## Required share of As replaced by Sb for a given lattice parameter a of Mg3As2 (Pn-3m)

The question is at which share of As replaced by Sb the lattice parameter a of Mg3As2 (Pn-3m) reaches 6.6127 Å, within 0.0200 Å. I answer it with SCAN calculations in VASP. My runs are limited to 0, 25, 50, 75 and 100 %.

Starting point: 50 %, with a result of 6.3713 Å. The value is below the target. With only one point I cannot tell which way to move, so I ran a second calculation at 75 %, which gives 6.4884 Å.

The direction was right, but the step was too short. The next run is at 100 %, with 6.6090 Å. The result is within tolerance of the target, so no further runs are needed. Total: three runs.